AM05 calculations in SIESTA 5.4.2, one candidate at a time, are used to find which of 11 crystals of three elements has a maximum zone-centre phonon frequency without LO shift of 928.2 cm⁻¹ to within 30.0 cm⁻¹. The candidates and their bulk moduli, as found in earlier calculations, are as follows.

```
candidate,bulk modulus (GPa)
GaBN2 (P-4m2),261.4
Na2NiO2 (I4/mmm),31.5
Al4AsP3 (P-4m2),79.6
Ga2InSb3 (Imm2),47.3
CsK2P (Heusler),17.3
CaIn2Te4 (I-4),21.2
TiSiO4 (Cmmm),253.4
MgGeN2 (R3m),126.6
Mg3ZnSe4 (P-43m),51.0
VCoSi (half-Heusler),204.1
Ga2CdO4 (I-4),68.8
```

Earlier results for crystals of three elements show that those with a higher bulk modulus mostly have a higher maximum zone-centre phonon frequency without LO shift. This guides the choice of the next candidate.

Run 1, CaIn2Te4: 182.4 cm⁻¹. To bring the value up, TiSiO4 is chosen for its higher bulk modulus (253.4 GPa). Result: 853.2 cm⁻¹. The result is too low. Moving to a higher bulk modulus, GaBN2 at 261.4 GPa gives 946.7 cm⁻¹. This crystal meets the target within the tolerance. The search stops here.